Which of the crystals that contain bismuth has the wanted maximum zone-centre phonon frequency without LO shift

Which of 15 crystals that contain bismuth has a maximum zone-centre phonon frequency without LO shift of 152.7 cm⁻¹, within 20.0 cm⁻¹? The maximum zone-centre phonon frequency without LO shift is calculated with PBEsol in VASP, one candidate at a time.

Earlier calculations give the bulk modulus of each candidate:

| candidate | structure | bulk modulus (GPa) |
|---|---|---|
| NaBiS2 | R-3m | 44.1 |
| Sc3BiO6 | R3 | 157.0 |
| GaAg2BiO4 | P-3m1 | 109.7 |
| ThBi | CsCl type | 82.4 |
| Ga2In2Bi3As | Pmm2 | 42.6 |
| CaMg2BiAs | P3m1 | 44.6 |
| LaSc2BiO6 | R3 | 127.0 |
| LaBi | rock salt | 53.0 |
| CsZnBi | P4/nmm | 15.7 |
| Ba2BiAsO6 | Fm-3m | 139.8 |
| Tl2BiSbSe4 | C2/m | 43.6 |
| Ca2TaBiO6 | C2/m | 141.7 |
| RbBiTe2 | R-3m | 27.4 |
| BaLiBi | P6_3/mmc | 29.8 |
| Y2CoAgBi2 | R3m | 79.5 |

The choice is guided by earlier results for crystals that contain bismuth: where the bulk modulus is higher, the maximum zone-centre phonon frequency without LO shift is mostly higher as well. BaLiBi comes first. Its maximum zone-centre phonon frequency without LO shift is 318.9 cm⁻¹. Since the value is too high, CsZnBi is tried next for its lower bulk modulus of 15.7 GPa. It gives 149.1 cm⁻¹. This is the crystal that was looked for, so the search ends.